Finding the number of layers that gives WS2 (P6_3/mmc) its wanted band gap

This search asks at which number of layers WS2 (P6_3/mmc) reaches a band gap of 1.241 eV, within 0.030 eV. PySCF 2.15.1 with LDA supplies the values. A relaxation with r2SCAN+D3(BJ) precedes these calculations and supplies the structures. Only the settings 1, 2, 3 and 4 layers are available for a run, and the search stays within them.

The search begins at 2 layers, which gives 1.425 eV. The value is too high, but one run cannot tell us the direction. So we try 4 layers and obtain 1.152 eV. With the target between the results at 2 layers and 4 layers, the next setting is 3 layers. It returns 1.247 eV. That is close enough to the target of 1.241 eV, and the search ends here.